Which of the crystals of three elements has the wanted formation energy?

Our goal is a formation energy of -1.6638 eV/atom, within 0.1000 eV/atom, among 13 crystals of three elements. We compute the formation energy of one candidate after another with MACE-MPA-0+D3(BJ) in MACE. The next table collects the mean nearest-neighbour distance for each candidate, as found in earlier calculations.

| candidate | mean nearest-neighbour distance (Å) |
|---|---|
| MgZnBr4 (P2/m) | 2.640 |
| Rb2Sn2O3 (R-3m) | 2.372 |
| Ga7InSe8 (P3m1) | 2.480 |
| Sn2Se3S (Pm) | 2.655 |
| W3MoTe8 (Pmm2) | 2.709 |
| AlGaO3 (R-3c) | 1.847 |
| Hf2GeO6 (C222) | 1.833 |
| AlPO4 (P3_121) | 1.573 |
| ZrSiO4 (I-4m2) | 1.837 |
| Mg3Se2S (P3m1) | 2.508 |
| SnSiO4 (Pmn2_1) | 1.868 |
| La2SO2 (P-3m1) | 2.530 |
| Lu3NbO7 (Pnma) | 2.075 |

Earlier results for crystals of three elements show that those with a larger mean nearest-neighbour distance mostly have a higher formation energy. We use this to guide the choice.

1. The first candidate is Hf2GeO6. It gives -2.8515 eV/atom.
2. The value is too low. Next comes Rb2Sn2O3, whose mean nearest-neighbour distance of 2.372 Å is larger, and it gives -1.6123 eV/atom.

This is the crystal we are looking for, so the search stops here.